A target change in volume per atom among point defects in crystals that contain arsenic

Among 11 point defects in crystals that contain arsenic, we look for one with a change in volume per atom of -1.2 %, within 0.1 %. Each candidate is calculated in turn, using LDA in Quantum ESPRESSO. For reference, the table below lists the distance to the site's neighbours of every candidate, taken from earlier calculations.

```
candidate,crystal structure,defect,mean distance to neighbours (Å)
Al4Ga2As5P,P3m1,"Ge-doped, cell of 36 atoms",2.411
AlIn3As3P,R3m,16.7% Mg,2.580
In3As2N,P3m1,25% Ge,2.604
InAs,zinc blende,"Ga-doped, cell of 32 atoms",2.462
B2SbAs,R3m,25% S,2.128
Al3Ga3As5P,P3m1,"Te-doped, cell of 48 atoms",2.647
TiAsCl,P3m1,"25% S, −1% biaxial strain in the (0001) plane",2.392
AlGaIn2As4,R3m,"Hg-doped, cell of 32 atoms",2.575
GaIn5As3P3,P3m1,"Sn-doped, cell of 48 atoms",2.561
Al2InAsN2,I-4m2,"Fe-doped, cell of 30 atoms",2.020
Ga2SbAs,P-4m2,"25% Sn, +2.4% biaxial strain in the (001) plane",2.579
```

Among point defects in crystals that contain arsenic, a larger distance to the site's neighbours has mostly gone together with a larger change in volume per atom in earlier results, and we use this to choose.

We start with Sn-doped GaIn5As3P3, whose change in volume per atom comes out as 0.4 %. Too high. The next candidate, TiAsCl with 25% S, has a smaller distance to the site's neighbours (2.392 Å) and gives -1.8 %. The linear estimate from the last two results places the target near a distance to the site's neighbours of 2.438 Å. The closest remaining candidate is Ga-doped InAs, at 2.462 Å, which yields -1.2 %. Since the result lies within the tolerance, this is the crystal sought and no further candidates need checking.